### Matching a desired bulk modulus within a set of crystals that contain tantalum

Among 12 crystals that contain tantalum, I looked for one with a bulk modulus of 249 GPa within 8 GPa, calculating the bulk modulus with PBEsol in the unnamed plane-wave code for one candidate at a time. The volume per atom of every candidate is known from earlier calculations and is given in the following table.

| candidate | structure | volume per atom (Å³) |
|---|---|---|
| Ti2Ta3 | I4/mmm | 17.1 |
| TaAg2Pt2 | Cm | 15.9 |
| TiTaSiC3 | Imm2 | 9.8 |
| HfTa2NbN4 | Pmm2 | 10.9 |
| TaW2 | I4/mmm | 16.2 |
| Na2TaNbO6 | R3 | 11.9 |
| ZrTaNb2N4 | P4mm | 10.8 |
| K2TaSbO6 | Fm-3m | 12.6 |
| Ti3Ta3SiGe2 | P-62m | 15.8 |
| TaWGe4 | P4/mmm | 15.4 |
| TaMoAsC | P3m1 | 13.3 |
| TaNbSe8 | P422 | 22.0 |

Within crystals that contain tantalum, earlier calculations show that the bulk modulus mostly moves against the volume per atom, such that a larger volume per atom means a lower bulk modulus. The search followed this trend.

1. I started the search with TiTaSiC3, whose bulk modulus came out as 280 GPa.
2. With the result too high, I selected HfTa2NbN4, which has a larger volume per atom of 10.9 Å³. It yielded 323 GPa.
3. The result for HfTa2NbN4 moved away from the target, contrary to the rule of thumb, so the volume per atom is evidently not all that matters. I continued the search nonetheless. With the result too high, I selected TaMoAsC, which has a larger volume per atom of 13.3 Å³. It yielded 250 GPa.

This matches the target of 249 GPa within the tolerance, so the search ended here after three runs.